Finding the biaxial strain in the (0001) plane that gives KNbO3 (R3m) a chosen volume per atom

At which biaxial strain in the (0001) plane does the volume per atom of KNbO3 (R3m) reach 13.18 Å³, within 0.04 Å³? Calculations with SevenNet-0+D3(BJ) in SevenNet answer this. Calculations are available only at -2, -1, 0, +1 and +2 %.

At 0 %, the first run gives 13.34 Å³. So far the result is too high, and stretching a crystal usually gives it more volume. The search therefore continues with -2 %, giving 13.00 Å³. A straight line through the last two runs reaches the target at about -0.9 %. The nearest available setting, -1 %, gives 13.17 Å³. That lies close enough to the target of 13.18 Å³, and the search stops here.